## Finding the strain along [11-20] under uniaxial stress at which WMoN2 (P3m1) reaches a set Fermi velocity

At which strain along [11-20] under uniaxial stress does the Fermi velocity of WMoN2 (P3m1) reach 3.494 ×10⁵ m/s, within 0.007 ×10⁵ m/s? We answer this with PBE calculations in Quantum ESPRESSO. Only the settings -0.5, 0, +0.5 and +1 % are available, so the search is limited to these values.

The first run, at 0 %, gives 3.513 ×10⁵ m/s. Too high so far. To learn which way to move, we add a run at −0.5 %, which gives 3.528 ×10⁵ m/s.

A linear estimate based on the last two runs gives +0.63 %. Next is +0.5 %, the closest available setting, with a result of 3.477 ×10⁵ m/s. No setting meets the tolerance. The target 3.494 ×10⁵ m/s falls between 0 % and +0.5 %, two neighbouring settings, and the closer of the two is +0.5 % at 3.477 ×10⁵ m/s. Interpolating linearly between them gives about +0.26 %.